The aim here is to find the strain along [001] under uniaxial stress for which MgZnSi2N4 (P2_1) has a band gap of 4.99 eV, within 0.02 eV, using HSE06@PBE calculations in GPAW. All structures used here were relaxed beforehand with PBE. Runs are limited to -4.5, -3, -1.5 and 0 %, and no intermediate settings are available.

Starting at -1.5 %, we obtain 5.02 eV. Because this is above the target and one run cannot show the trend, a second run at -3 % is needed. It yields 5.11 eV. Since the last step moved away from the target, the next setting is 0 %, in the opposite direction. The result is 4.93 eV. No setting meets the tolerance. The target of 4.99 eV lies between the results for the neighbouring settings -1.5 % and 0 %, but neither is close enough. The closer of the two is -1.5 %, with 5.02 eV, and a straight line between the two results reaches the target at about -1.0 %.